**Target lattice parameter a of GaAlP2 (P3m1) via control of pressure**

Target: lattice parameter a of GaAlP2 (P3m1) equal to 3.793 Å, tolerance 0.005 Å. Variable: pressure. Method: PBEsol. Program: ABINIT. Runs are available only at the following settings: 0, 2, 4 and 8 GPa.

Starting at 0 GPa, the result is 3.851 Å. The current result is too high. It is known that pressure usually shortens the lattice parameters. Accordingly, 2 GPa is chosen next. Result: 3.822 Å.

A straight line through the last two runs reaches the target at about 4.0 GPa. The nearest available setting is 4 GPa, which gives 3.796 Å. The tolerance is met. No further runs are made.